To find which of 14 crystals of 5 elements has a band gap of 3.61 eV within 0.20 eV, candidates are calculated singly with LDA in VASP 6.6.1. For each candidate, the formation energy is known from earlier calculations:

```
candidate           formation energy (eV/atom)
Y4ZrHfSi2O14 (Cm)                       -3.712
K2Li8TaNbO10 (P1)                       -2.587
LaY2ScSi4O14 (C2)                       -3.573
AlInCu2SeS3 (P1)                        -0.694
Cs2Ge2I2Br3Cl (P1)                      -1.330
Zn5CdTeSe3S2 (Cm)                       -0.627
Cs8Mg4SbAs3I4 (P1)                      -0.941
BaSrZrSnO6 (Pmmm)                       -3.158
HfWSiGeO8 (P-1)                         -2.772
Cr3Ag3Te3Se2S (Cm)                      -0.110
Zr3HfTe2S2O4 (P1)                       -2.507
LaYTaNbO8 (C2)                          -3.601
AlGaSb4P3N3 (P3m1)                       0.116
Zn5CdTe2Se3S (Cm)                       -0.559
```

Earlier results for crystals of 5 elements show that those with a higher formation energy mostly have a smaller band gap. This trend guided the choice of candidates.

1. Cr3Ag3Te3Se2S comes first and gives a band gap of 0.00 eV.
2. Since the value is below the target, HfWSiGeO8 is chosen for its lower formation energy of -2.772 eV/atom. Its result is 0.00 eV.
3. The target lies above this value, so Y4ZrHfSi2O14, at a lower formation energy of -3.712 eV/atom, is calculated next: 4.59 eV.
4. By a straight line through the two latest results, the target lies near a formation energy of -3.511 eV/atom. The nearest remaining candidate is LaY2ScSi4O14, with -3.573 eV/atom, which gives 4.68 eV.
5. Against expectation, LaY2ScSi4O14 gives a value further from the target. The formation energy is not the whole story, and further candidates follow. Since the value is above the target, BaSrZrSnO6 is chosen for its higher formation energy of -3.158 eV/atom. Its result is 3.74 eV.

This is the crystal that was looked for, and the search ends.